Searching films with (100) faces that contain oxygen for a target ionisation energy

Target: an ionisation energy of 6.387 eV, within 0.100 eV. Candidates: 14 films with (100) faces that contain oxygen. Method: PBEsol in VASP, one crystal per run.

For each candidate we already have the mean nearest-neighbour distance from previous calculations, as listed here:

| candidate | crystal structure | film | mean nearest-neighbour distance (Å) |
|---|---|---|---|
| MgSiO3(100) | C2/m | 18.5 Å | 1.71 |
| ZrO2(100) | – | 7 Å, O at the surface | 2.01 |
| Mg2SnO4(100) | Pbam | 7.8 Å | 2.00 |
| Ga2O3(100) | C2/m | 17.9 Å | 1.87 |
| LiGaO2(100) | Pna2_1 | 8.1 Å | 1.81 |
| TiSiO4(100) | Cmmm | 9.4 Å | 1.78 |
| MgTa2O6(100) | P4_2/mnm | 4.7 Å | 1.88 |
| TiGeO4(100) | Pmn2_1 | 5.8 Å | 1.81 |
| Al2O3(100) | C2/m | 5.7 Å | 1.79 |
| Mg4ZnO5(100) | C2/m | 8.6 Å | 1.96 |
| ZrTiO4(100) | I-4m2 | 5.8 Å | 1.89 |
| MgAs2O6(100) | P4_2/mnm | 6.7 Å | 1.80 |
| ErTaO4(100) | I-4m2 | 4.0 Å | 1.95 |
| LaCuTeO(100) | P4/nmm | 10.3 Å | 2.42 |

For films with (100) faces that contain oxygen, previous results indicate that the ionisation energy mostly falls as the mean nearest-neighbour distance rises: a larger mean nearest-neighbour distance tends to mean a lower ionisation energy. The choice of candidate follows this trend.

1. The calculation for LaCuTeO(100), our first candidate, returns 3.194 eV.
2. The result falls short, so we pick ZrO2(100), with a smaller mean nearest-neighbour distance of 2.01 Å. Its result is 5.887 eV.
3. The last two results, joined by a straight line, indicate a mean nearest-neighbour distance of about 1.93 Å. The next candidate is therefore ErTaO4(100), whose mean nearest-neighbour distance of 1.95 Å is closest, and the calculation gives 6.199 eV.
4. According to a straight line through the two most recent results, the target corresponds to a mean nearest-neighbour distance of about 1.91 Å. The candidate closest to this value is ZrTiO4(100), with 1.89 Å, and it produces 6.660 eV.

After four runs, the search stops here without a match. To meet the target of 6.387 eV, the mean nearest-neighbour distance would need to lie between 1.89 Å and 1.95 Å, and no untried candidate has a value in that window. The nearest we came was ErTaO4(100), with 6.199 eV.